At which biaxial strain in the (110) plane does the mean nearest-neighbour distance of ZnGeAs2 (I-42d) reach 2.468 Å, within 0.002 Å? Calculations with PBE+D3(BJ) in SIESTA 5.4.2 answer this. Only the values -1.5, -1, -0.5 and 0 % can be sampled in the calculations.

The first run, at −1.5 %, gives 2.448 Å. The value is too low at this point. We moved to −1 %, since stretching a crystal usually moves its atoms apart. The new value is 2.455 Å. A linear estimate from the last two runs puts the target near −0.07 %. The closest setting is 0 %. It gives 2.471 Å. The results at −1 % and 0 % bracket the target. A run at −0.5 %, between them, gives 2.463 Å. None of the available settings fits. The target of 2.468 Å lies between the results of the neighbouring settings −0.5 % and 0 %. Neither is close enough. The best is 0 %, which gives 2.471 Å. By a straight line, the target would be reached at about −0.19 %.

The table below lists all runs in the order in which they were made.

| strain (%) | mean nearest-neighbour distance (Å) |
|---|---|
| −1.5 | 2.448 |
| −1 | 2.455 |
| 0 | 2.471 |
| −0.5 | 2.463 |